## Which of the crystals that contain magnesium has the wanted mean nearest-neighbour distance

The task is to find, among 9 crystals that contain magnesium, one with a mean nearest-neighbour distance of 2.4819 Å ± 0.0300 Å. Candidates are calculated one by one with PET-MAD-S 1.6+D3(BJ) in UPET.

The candidates and their known mean atomic mass are as follows:

```
candidate         structure  mean atomic mass (u)
MgZnO2               P4/mmm                  30.4
MgCdSeS                P3m1                  61.9
Mg3ZnSi2Ge2N8            P1                  28.2
MgCl2                rutile                  31.7
Cs2MgCdBr6            P-3m1                  88.2
Mg3Cd3Te5S             P31m                  90.0
Mg2Cd4TeS5             P3m1                  65.5
MgHg3Te4              P-43m                 142.1
Mg2C           antifluorite                  20.2
```

Among crystals that contain magnesium, those with a higher mean atomic mass mostly have a larger mean nearest-neighbour distance. Earlier results show this. The search uses it.

1. First comes Mg3ZnSi2Ge2N8, with a mean nearest-neighbour distance of 1.8464 Å.
2. Since this falls short of the target, the search moves to a higher mean atomic mass. Mg3Cd3Te5S has 90.0 u and gives 2.6707 Å.
3. A linear estimate from the last two results gives a mean atomic mass of about 75.8 u. The nearest remaining candidate is Mg2Cd4TeS5, with 65.5 u. Its result is 2.5086 Å.

This crystal matches the target. The search ends after three runs.